At which biaxial strain in the (001) plane does the band gap of AlGaO3 (Cm) come to 2.838 eV, within 0.020 eV? I used PBE calculations in VASP to find out. The answer has to come from runs at -1.6, -0.8, 0, +0.8 and +1.6 %, as I cannot run at any other setting.

At -0.8 %, the first run gives 3.066 eV.

The value is too high. With a single run the direction is not yet clear, so I tried -1.6 % next, which gives 3.128 eV.

Taking the last two runs and joining them by a straight line gives about +2.14 % for the target. Running +1.6 %, the closest available, gives 2.827 eV.

I accepted this value, since it lies within the tolerance, and made no further runs.